# Setting the pressure to match a wanted band gap for TaVO5 (P2/m)

The question here is at which pressure the band gap of TaVO5 (P2/m) reaches 1.153 eV, within 0.010 eV. We answer it with PBEsol calculations in VASP. You can choose from 0, 5, 10 and 15 GPa. Other settings cannot be run.

At 0 GPa, the first calculation comes out at 0.978 eV.

With the first run at the end of the range already too low, every remaining candidate lies on one side. The workflow picks 10 GPa and obtains 1.147 eV.

Since the value is within the tolerance, the workflow stops at this point.